The goal is a basal-plane lattice thermal conductivity at 300 K of 228 W/(m K) for AlBPN (P3m1), give or take 2 W/(m K). The question is what pressure gets there. We use PBEsol calculations in GPAW to find out. Runs were possible at a fixed set of settings only. These were 0, 2, 4 and 8 GPa.

At 8 GPa, the calculation gives 274 W/(m K).

With 2 GPa, the value is 242 W/(m K). This setting comes next because the first run, at one end of the range, gave a value that was too high. Only one side was left to try.

Draw a straight line through the last two points. It reaches the target near -0.6 GPa. At 0 GPa, the nearest option, the result is 229 W/(m K).

That meets the target of 228 W/(m K), so the search is over.